The search described here concerns the biaxial strain in the (001) plane at which the density of Ge7SnSe8 (Cm) attains 5.213 g/cm³, allowing a deviation of 0.009 g/cm³. It relies on calculations with r2SCAN+rVV10, run in the unnamed code. Calculations can be performed only at the following settings: 0, +0.8, +1.6 and +2.4 %.

At 0 %, the first run produces a value of 5.402 g/cm³. The result so far is too high. The relation that stretching a crystal usually lowers its density determines the side on which the search continues, and the calculation at +0.8 % yields 5.335 g/cm³. The last two runs, joined by a straight line, indicate the target at roughly +2.26 %. The closest setting that can be used is +2.4 %, where the result is 5.213 g/cm³. The value falls within the accepted tolerance, which brings the search to an end after three runs.

All of the runs are collected below, in the sequence in which they were made.

| strain (%) | density (g/cm³) |
|---|---|
| 0 | 5.402 |
| 0.8 | 5.335 |
| 2.4 | 5.213 |